This search looked for a crystal among 13 crystals of space group F-43m whose electronic permittivity was 6.19 to within 0.60. Each candidate was calculated separately with PBEsol in VASP 6.6.1. The following values of band gap, one per candidate, came from earlier calculations.

| candidate | band gap (eV) |
|---|---|
| BaSrNbAlO6 | 3.05 |
| MgZrInIr | 0.76 |
| Mg4SiSnO8 | 3.11 |
| Mg4SiPbO8 | 1.72 |
| Mg4SiGeO8 | 3.89 |
| BaNaRePbO6 | 1.83 |
| MgZrAlIr | 0.99 |
| BaSrZnWO6 | 2.89 |
| SiGe6O8 | 2.29 |
| Mg4TiSnO8 | 2.96 |
| ScAl6GaN8 | 3.29 |
| CsKNaAlH6 | 2.14 |
| KLiTaNbO6 | 1.85 |

Earlier results for crystals of space group F-43m showed that those with a larger band gap mostly had a lower electronic permittivity. This guided the choice of candidates. The first calculation, for CsKNaAlH6, gave 3.67. Since the last result fell short of the target, BaNaRePbO6 was tried next, as its band gap of 1.83 eV was smaller. It gave 5.93. The tolerance was met with this crystal, and the search ended.